The task was to find which of 12 crystals of three elements has a maximum zone-centre phonon frequency without LO shift of 962 cm⁻¹, within 30 cm⁻¹. The maximum zone-centre phonon frequency without LO shift was calculated for one candidate at a time with PET-OMAD-S in UPET. The mean atomic mass of each candidate was already known and is listed below.

| candidate | structure | mean atomic mass (u) |
|---|---|---|
| Cs3AuTe | P6_3/mmc | 145 |
| YPd2Pb | Heusler | 127 |
| InBN2 | I-42d | 38 |
| VAlO4 | Cmcm | 24 |
| MgGeS3 | R-3 | 39 |
| YPd2Sn | Heusler | 105 |
| Ge2SnPb3 | P3m1 | 148 |
| Mg3ZnSe4 | R-3m | 57 |
| Ga2SbAs | P3m1 | 84 |
| Zr2CN | P4/mmm | 52 |
| HfW3C4 | P-43m | 97 |
| HgAl2Se4 | spinel | 81 |

Previous results for crystals of three elements had shown that a higher mean atomic mass was mostly accompanied by a lower maximum zone-centre phonon frequency without LO shift, and the next pick was based on this.

1. YPd2Pb was calculated first. Its maximum zone-centre phonon frequency without LO shift came out at 150 cm⁻¹.
2. The value was below the target. VAlO4 followed, with a lower mean atomic mass of 24 u, and yielded 971 cm⁻¹.

This crystal satisfied the criterion, and the search was closed.